The question here is the pressure at which the change in volume per atom of V2ZnO6 (C2/m) comes to -4.3 %, within 0.2 %. It is answered by calculations with PBEsol in GPAW 26.7.0. Calculations can be done at 2, 4, 6 and 8 GPa and at no other setting.

Starting at 8 GPa, the result is -6.9 %. A value that is too low at the outermost setting leaves a single direction open. The search therefore continues with 6 GPa and obtains -5.6 %. A straight line through the last two runs reaches the target at about 4.0 GPa. The nearest setting available is 4 GPa, which gives -4.2 %. This agrees with -4.3 % to within the tolerance, and the search is complete.